For SrB3C3 (Pm-3n), the pressure is adjusted until the calculated shortest interatomic distance lies within 0.001 Å of 1.715 Å. All runs use PBEsol in the unnamed plane-wave code. The set of permitted settings is restricted to -2, -1, 0, 0.3, 0.7, 1.5, 3, 5, 7.5 and 10 GPa.

The search begins at 1.5 GPa, where the value obtained is 1.709 Å.

It is known that pressure usually brings the atoms closer together. With the present value too low, the next run uses -2 GPa and gives 1.717 Å.

A straight line through the two most recent runs puts the target at roughly -1.12 GPa. The next run uses -1 GPa, the closest possible setting, and yields 1.715 Å.

The tolerance is met, and no further runs are needed. The search took three runs.